The question here is which of 13 crystals that contain zinc has a formation energy of -0.4481 eV/atom, within 0.0700 eV/atom. We calculate the formation energy for one candidate at a time with rSCAN in VASP. For each candidate, the volume per atom is already known from earlier calculations:

| candidate | structure | volume per atom (Å³) |
|---|---|---|
| ZnCd2F6 | P-3m1 | 12.2 |
| MgZnO2 | R-3m | 9.5 |
| MgZnSe2 | P3m1 | 24.4 |
| CaZnSeS | P3m1 | 26.6 |
| ZnCdSeS | P3m1 | 24.1 |
| Mg2ZnCdSeS3 | Amm2 | 23.2 |
| ZnTe | zinc blende | 28.6 |
| ZnPt3O6 | Cmmm | 11.3 |
| ZnCd4Se5 | I-4m2 | 27.5 |
| MgZnMo2O8 | P2 | 10.8 |
| Zn5TeSeS3 | Imm2 | 21.8 |
| MgZnSeS | P3m1 | 22.7 |
| Zn2Hg2Te2SeS | P3m1 | 28.2 |

In earlier results for crystals that contain zinc, the crystals with a higher formation energy were mostly the ones with a larger volume per atom, so we use the volume per atom to guide the search.

1. We start with MgZnO2, which gives -2.3149 eV/atom.
2. That is too low, so we pick a crystal with a larger volume per atom next: Zn2Hg2Te2SeS, whose volume per atom is 28.2 Å³. It gives -0.4252 eV/atom.

This is close enough to the target of -0.4481 eV/atom, so the search ends with this crystal after two runs.